Calculations with PBEsol in VASP 6.6.1 were performed for one candidate at a time, to identify which of 13 crystals that contain gallium has a density of 5.0 g/cm³ within 0.1 g/cm³. Known values of the mean atomic mass for the candidates are as follows.

```
candidate	mean atomic mass (u)
LaYGa2O6 (P4/mmm)	46.3
BaGaAg2 (R-3m)	105.7
Ga2InBi3 (P-3m1)	146.9
AlGaInSb3 (I4mm)	96.1
Al3Ga3InSb7 (Cm)	89.8
Ga2InAs3 (P3m1)	79.8
NbGaO4 (I-4m2)	37.8
TiGaP (P-62m)	49.5
Sc3GaCu4O8 (P-3m1)	36.7
AlGa3P2N2 (P3m1)	40.8
GaFe3C (Pm-3m)	49.9
Ti3GaN4 (P3m1)	33.7
RbGa4Tl3Te4Se4 (C222)	112.7
```

Within crystals that contain gallium, earlier results link a higher mean atomic mass to a higher density in most cases. The candidates were chosen on this basis.

First, RbGa4Tl3Te4Se4 was calculated. The result is 6.6 g/cm³. The result is too high. The next candidate, Ga2InAs3, has a lower mean atomic mass (79.8 u) and gives 5.4 g/cm³. To lower the result, a candidate with a lower mean atomic mass was selected: GaFe3C, with 49.9 u. It gives 8.0 g/cm³. The result for GaFe3C moved away from the target, contrary to the rule of thumb, so the mean atomic mass alone does not determine the outcome. The search was continued. Since the value exceeds the target, Sc3GaCu4O8 was taken next because of its lower mean atomic mass of 36.7 u. The result is 5.0 g/cm³. This crystal is the one sought, and the search ends after four runs.